### Al3GaIn2As6 (Cm): finding the biaxial strain in the (010) plane that gives a wanted volume per atom

The aim here is to find the biaxial strain in the (010) plane at which Al3GaIn2As6 (Cm) has a volume per atom of 25.461 Å³, to within 0.060 Å³. The runs were done with SevenNet-l3i5 in SevenNet 0.13.0. Calculations are available only at the following settings: -1, 0, +1 and +2 %.

At 0 %, the starting point, the result is 25.593 Å³. The value so far is too high. Since stretching a crystal usually gives it more volume, the next setting to try is -1 %, which gives 25.278 Å³. Neither -1 % nor 0 % gives a result within the tolerance, although these two neighbours enclose the target of 25.461 Å³. A straight line between their results reaches the target near -0.4 %. The best available setting is 0 %, which gives 25.593 Å³.